**Formation energy across crystals of space group Cmcm: looking for a match to the target**

This entry follows a search among 12 crystals of space group Cmcm for a formation energy of -0.29 eV/atom, to within 0.07 eV/atom. Each candidate was calculated in turn with r2SCAN in the unnamed plane-wave code.

For reference, here is the mean nearest-neighbour distance of every candidate, taken from previous calculations.

```
candidate,mean nearest-neighbour distance (Å)
SrMgO2,2.12
TlAgTe,3.09
MgZnAg,2.62
NbC,2.17
ThCoSn4,2.77
V3GeN,2.10
ScZnPd,2.68
FePbO2,2.00
Cu2Se,2.33
CoMo3B3,2.09
ThRh,2.86
CaCo2O4,1.96
```

Within crystals of space group Cmcm, the mean nearest-neighbour distance and the formation energy have mostly risen together in earlier results: a larger mean nearest-neighbour distance, a higher formation energy. That helps decide where to look.

First in line is CaCo2O4. Its formation energy is -1.80 eV/atom. Since the value is too low, the next candidate should have a larger mean nearest-neighbour distance. That is ScZnPd, at 2.68 Å, and it yields -0.75 eV/atom. A straight line through the last two results puts the target at a mean nearest-neighbour distance of about 3.00 Å. Of the crystals left, TlAgTe comes nearest (3.09 Å), and it gives -0.25 eV/atom. This crystal is the one we were looking for, so the search stops here.